This page records a search among 13 crystals that contain zinc for a band gap of 2.11 eV (tolerance 0.09 eV). Each candidate was calculated individually with PBEsol as implemented in CP2K. Structural relaxation was carried out beforehand with r2SCAN, and the resulting structures were used without further change. The table below lists the mean atomic mass of each candidate, which is already known.

| candidate | mean atomic mass (u) |
|---|---|
| ZnCdO2 (Pmc2_1) | 52 |
| ZnHg3SeS3 (Pm) | 105 |
| CaZnC2O6 (R-3) | 23 |
| ZnPb3SeS3 (Pm) | 108 |
| ZnAu2O4 (I4_1/a) | 75 |
| Zn2CdTe3 (Cmc2_1) | 104 |
| ZnCdO2 (Cm) | 52 |
| MgZn4S5 (I-4m2) | 45 |
| ZnAl2SnN4 (Pm) | 37 |
| Zn2CuAg (P4/mmm) | 76 |
| ZnCu2GeSe4 (I-42m) | 73 |
| V2ZnO6 (C2/m) | 29 |
| Zn3SeS2 (P3m1) | 57 |

The selection is guided by earlier results for crystals that contain zinc: in these, a higher mean atomic mass mostly goes with a smaller band gap.

The first candidate is ZnCdO2 (Pmc2_1), whose band gap comes out as 0.00 eV. As the result falls short of the target, the search moves to a lower mean atomic mass. The next candidate, CaZnC2O6 (23 u), yields 3.97 eV. Linear estimate from the last two points: target at a mean atomic mass of about 37 u. Closest remaining candidate: ZnAl2SnN4, at 37 u. Result: 0.95 eV. The last two results define a straight line. It reaches the target at a mean atomic mass of about 32 u. Among those left, V2ZnO6 is closest, at 29 u, and gives 2.19 eV. This crystal meets the target within the tolerance and is the one sought.